# Which of the crystals that contain nickel has the wanted shear modulus

We search 12 crystals that contain nickel for a shear modulus of 73 GPa, within 1 GPa, calculating one candidate at a time with EAM in LAMMPS.

For reference, the table lists the mean nearest-neighbour distance of each candidate, taken from earlier calculations.

```
candidate	structure	mean nearest-neighbour distance (Å)
Fe2Co5Ni3	P3m1	2.5026
CoNiCu2	Imm2	2.5146
CoNiPt	P2/m	2.5198
Co6NiPd	Pmm2	2.5002
FeCoNi4Pt3	Cm	2.5239
FeNi6Pt	Cmcm	2.4711
Co2NiCu2	Imm2	2.5046
Co3NiCu2	C2/m	2.5050
Fe3CoNiPd	Amm2	2.5376
NiPdPt	P3m1	2.6045
Ni4Pd	C2/m	2.4885
Ni5Au2	C2/m	2.5856
```

Among crystals that contain nickel, a larger mean nearest-neighbour distance has mostly gone together with a lower shear modulus in earlier results. This trend, which we apply only within crystals that contain nickel, guides our choice. The search starts with Co3NiCu2, for which the result is 67 GPa. As this falls short, the next choice is Ni4Pd, whose mean nearest-neighbour distance of 2.4885 Å is smaller, and its result is 62 GPa. The result for Ni4Pd does not follow the expected trend and lies further from the target. So the mean nearest-neighbour distance is not all that counts, and the search goes on. Since the result is below the target, we turn to a crystal with a smaller mean nearest-neighbour distance, namely FeNi6Pt (2.4711 Å). It gives 73 GPa. We have therefore found the crystal in question and can stop here.